The aim is to find the thickness of a film with (001) faces at which the band gap of TiO2 (I4_1/amd) reaches 1.46 eV, to within 0.02 eV. This is determined from calculations with PBE in GPAW 26.7.0 with local orbitals. Runs can be carried out at 4.9, 7.3, 9.7 and 12.1 Å, and nowhere in between.

At 12.1 Å, the first calculation gives 1.29 eV.

With the first result too low at an end of the range, only one side of the settings was left to try. Setting 7.3 Å came next and yielded 1.45 eV.

As this is within the tolerance around the target, the search ends.